A search of crystals of space group I-4 for a prescribed elastic constant C11

Among 11 crystals of space group I-4, we seek a crystal whose elastic constant C11 equals 219.8 GPa to within 10.0 GPa. Candidates are calculated one after the other with MACE-MPA-0, using MACE. The following table lists the candidates together with their volume per atom, taken from earlier calculations.

```
candidate,volume per atom (Å³)
ZrHfSiGeO8,10.4
Mg2SiSnN4,12.6
Hf2TaAlO8,10.7
Si4SnC5,11.5
LuScTa2O8,11.7
ZrHfSiGeS8,19.0
ZrHfSiGeSe8,23.0
ZnAlGaSe4,25.2
TiSiO4,19.3
MgZnSn2Sb4,33.8
AlGaAg2S4,22.0
```

In earlier results for crystals of space group I-4, the volume per atom and the elastic constant C11 mostly move in opposite directions, a larger volume per atom corresponding to a lower elastic constant C11. This trend directs the search.

Starting with Mg2SiSnN4, one obtains 195.5 GPa.

The result falls short of the target. The next candidate is therefore Si4SnC5, whose volume per atom is smaller at 11.5 Å³. Its result is 339.0 GPa.

Being above the target, the result points to a crystal with a larger volume per atom. For LuScTa2O8, with 11.7 Å³, the calculation gives 213.6 GPa.

This is the crystal that was looked for, and the search stops here.